# Screening crystals that contain silicon by density

The aim is to find, among 15 crystals that contain silicon, one with a density of 4.000 g/cm³, give or take 0.100 g/cm³. Candidates are calculated one by one with rigid-ion Morse in LAMMPS 22 Jul 2025.

The mean atomic mass of each candidate is already known and is listed below.

| candidate | structure | mean atomic mass (u) |
|---|---|---|
| ZnSiO3 | Ibam | 28.3 |
| ZrSi2GeO8 | Imm2 | 29.0 |
| TiSi2SnO8 | Pmmn | 29.2 |
| TiSi3O8 | Pmmm | 21.7 |
| Zn4SiSnO8 | F-43m | 38.3 |
| Mg4SiSnO8 | C2/m | 26.6 |
| Mg4SiGeSn2O12 | R3 | 31.4 |
| Zr2TiSiO8 | Cmmm | 32.2 |
| Zr2TiSiO8 | I-4 | 32.2 |
| Zn4SiGeO8 | P3m1 | 35.0 |
| TiSi3O8 | P3 | 21.7 |
| SnSiO4 | R-3m | 35.1 |
| Si3GeSn4O16 | Immm | 37.0 |
| ZrSiGe2O8 | P-1 | 32.7 |
| Si3SnO8 | R3m | 27.6 |

For crystals that contain silicon, earlier data suggest the mean atomic mass and the density mostly rise together: a higher mean atomic mass usually means a higher density. This steers the search.

1. The search opens with TiSi2SnO8, and the result is 4.955 g/cm³.
2. Too high, so the next pick has a lower mean atomic mass. That is Mg4SiSnO8, at 26.6 u, and it comes out at 4.055 g/cm³.

This crystal meets the target, so the search is done.